The question for AlIn3O6 (R3) is which biaxial strain in the (0001) plane gives a density of 6.617 g/cm³ within 0.010 g/cm³. Runs with SevenNet-l3i5 in SevenNet settle it. The setting can take the values -1.6, -0.8, 0, +0.8 and +1.6 %, and runs at intermediate settings are not possible.

At 0 %, the first result is 6.495 g/cm³. The value so far is too low. Since stretching a crystal usually lowers its density, the next run moves to −0.8 %. It gives 6.553 g/cm³. From the last two runs, a linear estimate gives −1.68 %. At −1.6 %, the closest available setting, the result is 6.612 g/cm³. That meets the target of 6.617 g/cm³ within the tolerance. The search ends after three runs.